Here we search for a minimum direct gap of 8.844 eV, within 0.300 eV, among 15 crystals that contain chlorine. Candidates are calculated one at a time with G0W0@PBE in ABINIT. The crystal structures had been relaxed with PBEsol before these calculations.

For every candidate, the mean atomic mass is known in advance. Here are the values:

| candidate | mean atomic mass (u) |
|---|---|
| ZrPCl (P-4m2) | 53 |
| CsPbBrCl2 (P4/mmm) | 98 |
| RbClF2 (R-3m) | 40 |
| CuCl (rock salt) | 49 |
| CsCdCl3 (cubic perovskite) | 70 |
| NaClF2 (R-3m) | 24 |
| KCl (rock salt) | 37 |
| CsCl (rock salt) | 84 |
| Cu2ICl (P3m1) | 72 |
| Cs4PCl (P-6m2) | 100 |
| KMgCl3 (cubic perovskite) | 34 |
| CsGeCl3 (cubic perovskite) | 62 |
| NaCl (rock salt) | 29 |
| LiCl (wurtzite) | 21 |
| CaCl2 (Pnnm) | 37 |

For crystals that contain chlorine, a higher mean atomic mass mostly goes with a smaller minimum direct gap, according to earlier results. This helps us decide which candidate to try. We start with Cs4PCl. Its minimum direct gap is 1.461 eV. The result is below the target. We therefore pick a crystal with a lower mean atomic mass, RbClF2 (40 u), and get 7.378 eV. Drawing a straight line through the last two points, we expect the target at a mean atomic mass of about 25 u. We pick NaClF2, whose mean atomic mass of 24 u is nearest, and get 7.244 eV. This goes against the rule of thumb: NaClF2 takes us further from the target. Clearly the mean atomic mass is not the only factor, and the search goes on. We need a higher result, which points to a lower mean atomic mass. LiCl, with 21 u, gives 8.922 eV. The result is within the tolerance, and this crystal is the one the search was after.